Search over strain along [0001] under uniaxial stress for the target band gap of CaTiMoO6 (P312)

The question is which strain along [0001] under uniaxial stress gives CaTiMoO6 (P312) a band gap of 3.12 eV, within 0.01 eV. It was answered by calculations with LAK in VASP 6.6.1. The crystal structures were relaxed beforehand with r2SCAN, a different method from the one used for the values here. Calculations are available only at the following settings: -2, -1, 0, +1 and +2 %.

The search begins at -2 %, which gives 3.04 eV. The first run sat at one end of the available settings and its value came out too low. That leaves only the settings on one side, so the next run uses -1 %, which gives 3.07 eV. From the last two runs, a linear estimate places the target at about +0.7 %. At +1 %, the closest available setting, the result is 3.12 eV. That meets the target within the tolerance, which ends the search after three runs.